At which biaxial strain in the (001) plane does the density of ZnS (zinc blende) come to 4.278 g/cm³, within 0.007 g/cm³? I used LDA calculations in Quantum ESPRESSO to find out. My runs can be set up at -1.5, 0, +1.5 and +3 % and nowhere else.

I started at 0 %, which gives 4.363 g/cm³. So far the value is too high. Since stretching a crystal usually lowers its density, I moved to +3 %, which gives 4.275 g/cm³. The result meets the target of 4.278 g/cm³ within the tolerance, so the search ends after two runs. An interpolation between the runs gives about +2.90 % for exactly 4.278 g/cm³.